# Selecting from crystals that contain titanium by band gap

Which of the 10 crystals that contain titanium reaches a band gap of 3.942 eV, within 0.200 eV? To answer this, r2SCAN+rVV10 calculations in the unnamed plane-wave code are run for one candidate at a time. The following table gives the mean atomic mass of each candidate, which is already known.

\begin{tabular}{lr}
\hline
candidate & mean atomic mass (u) \\
\hline
CaTi2PbSO5 (Amm2) & 46 \\
Ti2Te2C (I4/mmm) & 73 \\
Zr3TiO8 (I4/mmm) & 37 \\
TiSi3O8 (P3m1) & 22 \\
Sr2TiTaNi2As4 (C222) & 82 \\
TiGe (NiAs type) & 60 \\
Ca2ZrTiO6 (I4/m) & 32 \\
Ti5Cu3 (P4/mmm) & 54 \\
TiFe2Si (Heusler) & 47 \\
ZrTi5N6 (C2/m) & 35 \\
\hline
\end{tabular}

Earlier results for crystals that contain titanium show that those with a higher mean atomic mass mostly have a smaller band gap, and this guides the choice. The first candidate is CaTi2PbSO5, with a band gap of 1.996 eV. The value lies below the target, so the search turns to a lower mean atomic mass and takes Ca2ZrTiO6, at 32 u. This gives 3.375 eV. A straight line through the last two results puts the target at a mean atomic mass of about 26 u. Of those left, TiSi3O8 comes nearest (22 u), and it gives 4.765 eV. After three runs, the screen ends without a match. Going by the results so far and the rule that guided the search, the wanted crystal should have a mean atomic mass between 22 u and 32 u, yet none of the untried candidates falls in that range. The closest result was that of Ca2ZrTiO6, with 3.375 eV.